Identification of a crystal with a specified density among crystals that contain germanium

One of 10 crystals that contain germanium with a density of 5.8 g/cm³, within a tolerance of 0.1 g/cm³, is sought. The candidates are calculated in turn with PBE, using VASP 6.6.1. The mean atomic mass of each candidate is already known and is listed in the table below.

| candidate | structure | mean atomic mass (u) |
|---|---|---|
| Li2In2SiGe3O12 | P1 | 34.07 |
| PtGe | R-3m | 133.86 |
| ZrSi2Ge3 | I-4m2 | 60.88 |
| Mg2CuGeO4 | Cm | 31.10 |
| Ga3Ge2BiSe8 | C222 | 85.37 |
| TiSiGe | P2 | 49.53 |
| Si4Ge3 | C2/m | 47.18 |
| ZnCdGe2As4 | I-4 | 77.84 |
| ZrGeO3 | P4mm | 42.37 |
| CdSi2GeO7 | C2 | 32.11 |

The choice is guided by a trend seen in earlier results for crystals that contain germanium: among them, a higher mean atomic mass mostly goes with a higher density. The calculation is first performed for TiSiGe, yielding a density of 5.4 g/cm³. The value is too low. The next candidate is therefore ZrSi2Ge3, whose mean atomic mass is higher, at 60.88 u, and for which 4.1 g/cm³ is obtained. The result obtained for ZrSi2Ge3 does not follow the expected trend and moves away from the target. Hence the mean atomic mass is not all that counts, and additional candidates are calculated. A crystal with a higher mean atomic mass is needed because the last value is too low. The choice falls on Ga3Ge2BiSe8 (mean atomic mass 85.37 u), which gives 5.8 g/cm³. With 5.8 g/cm³, Ga3Ge2BiSe8 meets the target of 5.8 g/cm³, after three runs.